We look for a formation energy of -1.75 eV/atom, within 0.07 eV/atom, among 15 crystals of three elements. Each candidate is calculated separately. The method is PBE, the program VASP. The mean nearest-neighbour distance of every candidate is known from earlier calculations. Here they are.

```
candidate  structure  mean nearest-neighbour distance (Å)
Ga2In3As5         Cm                               2.5465
LiY6Ag         P-6m2                               3.3606
NbVTe5          Amm2                               2.6936
GeSn3O8         C2/m                               1.9903
Ga3AsP2           Cc                               2.3991
MgCd4O5         R-3m                               2.3237
Ti2AlRh       P4/mmm                               2.7180
AlInO3            Cm                               1.9173
Zn2CuAg       P4/mmm                               2.6212
Mn6AlSn        P-6m2                               2.5332
HfWS4            I-4                               2.2953
KCuF2         P4/mmm                               2.4843
Sc2InN3        P-3m1                               2.2734
SrZnS2          R-3m                               2.7280
MgZn3O4         P3m1                               1.9988
```

Earlier results for crystals of three elements show a pattern. Those with a larger mean nearest-neighbour distance mostly have a higher formation energy. We use this to choose the next candidate. The search begins with Ti2AlRh, which gives -0.52 eV/atom. This is too high. So we pick a crystal with a smaller mean nearest-neighbour distance: MgZn3O4, with 1.9988 Å. It gives -1.74 eV/atom. This crystal meets the target of -1.75 eV/atom. The search ends after two runs.